To find the biaxial strain in the (100) plane that brings the in-plane stress of AlGa4InAs2P4 (Cm) to 1.4 GPa (within 0.3 GPa), a series of MACE-MPA-0 calculations was run in MACE 0.3.16. Only the following settings can be checked: -2, -1, +1 and +2 %.

Run 1 was made at -1 % and gave -1.6 GPa. The value so far is too low. Since more stretching needs more tensile stress, the next run moves to +2 %, which gives 3.0 GPa.

From the last two points, a linear estimate places the target at about +1.0 %. The run at +1 %, the closest setting, returns 1.6 GPa. That is within tolerance of the target, so the search stops here.